This search looks for the strain along [001] under uniaxial stress that brings the density of HfV3Si8 (Amm2) to 5.448 g/cm³ (tolerance 0.004 g/cm³). Calculations use PBE in CP2K. The available settings are limited to -1.5, -0.75, 0, +0.75 and +1.5 %, and the answer must be sought among these.

We started at 0 % and got 5.482 g/cm³.

With the value too high and knowing that stretching a crystal usually lowers its density, we step over to +1.5 %. That run gives 5.438 g/cm³.

The target lies between the results at 0 % and +1.5 %, so next we tried +0.75 %, in between. It gives 5.460 g/cm³.

The target of 5.448 g/cm³ falls between the results for +0.75 % and +1.5 %, two neighbouring settings, but neither is within the tolerance. The closest is +1.5 %, at 5.438 g/cm³. A straight line between the two results reaches 5.448 g/cm³ at about +1.16 %.